Here the question is which of 11 crystals that contain germanium gives a formation energy of -2.57 eV/atom. A deviation of 0.07 eV/atom is allowed. The formation energy is calculated candidate by candidate, using PBEsol in VASP.

For each candidate, the mean atomic mass is known in advance. It is shown below.

```
candidate    structure  mean atomic mass (u)
SrGeTeO6          P312                    43
Ca2Pd2Ge          Fdd2                    73
Ge11Sn5             Pm                    87
Cs4ZrGeCl12       R-3m                    62
Zr2GeSnO8        I-42m                    42
Ge2SnSe3        P4/mmm                    83
GeSn2Te2Se        P3m1                   107
ZrGe2SnO8         Pmm2                    40
Pd4Si3Ge        Pmc2_1                    73
Ca12SiGe3O4       Pmm2                    40
GeSn3S8             C2                    57
```

For crystals that contain germanium, earlier results link two properties. When the mean atomic mass is higher, the formation energy is mostly higher. The search follows this trend.

1. The search begins with Cs4ZrGeCl12. The formation energy is -1.78 eV/atom.
2. That is too high. So the next crystal should have a lower mean atomic mass. The choice is Zr2GeSnO8, with a mean atomic mass of 42 u. It gives -2.62 eV/atom.

The value lies within the tolerance. The crystal we wanted has been found.